## Dependence of the work function of Al6CuRu2 (C2/m) on the thickness of a film with (100) faces

This section determines the thickness of a film with (100) faces that brings the work function of Al6CuRu2 (C2/m) to 3.965 eV, to within 0.006 eV, using PBEsol as implemented in Quantum ESPRESSO 7.5. Calculations are available only at the settings 4.2, 8.4, 12.5 and 16.7 Å.

The first run, at 16.7 Å, gives 3.982 eV.

First run: extreme setting, value too high. Only the settings on one side remain, so 12.5 Å comes next. Result: 3.967 eV. Since this value is within the tolerance of the target value, no further runs are needed.